## Finding the pressure at which CdS (wurtzite) reaches a chosen band gap

The question here is at which pressure the band gap of CdS (wurtzite) reaches 1.23 eV, within 0.01 eV. Calculations with PBE+D4 in VASP 6.6.1 answer it. Keep in mind that we can only run the calculations at 0, 1, 2 and 4 GPa, so the answer has to be one of those settings.

The first run, at 0 GPa, gives 1.19 eV. Starting at an extreme setting has a useful consequence here: the value was too low, so every remaining candidate lies on the same side. The next run used 1 GPa and returned 1.23 eV. The run at 1 GPa gives 1.23 eV, which is within the tolerance. That makes two runs altogether.